The target is a mean nearest-neighbour distance of 2.5477 Å for AlGaSbAs (P3m1), within 0.0020 Å. We calculate with PBE in VASP to locate the biaxial strain in the (0001) plane that gives it. Runs are available at -1.6, -0.8, 0, +0.8 and +1.6 % and at no other setting.

Our first run uses 0 % and returns 2.5446 Å.

It is known that stretching a crystal usually moves its atoms apart. As the present result is too low, the search continues with +1.6 % and finds 2.5617 Å.

Since the results at 0 % and +1.6 % bracket the target, the next run uses +0.8 %, which lies between them, and yields 2.5531 Å.

The search ends without a suitable setting. The target of 2.5477 Å lies between the results for 0 % and +0.8 %, which are neighbours, but neither falls within the tolerance. The closest is 0 %, with 2.5446 Å, and a straight line between the two results reaches the target at about +0.29 %.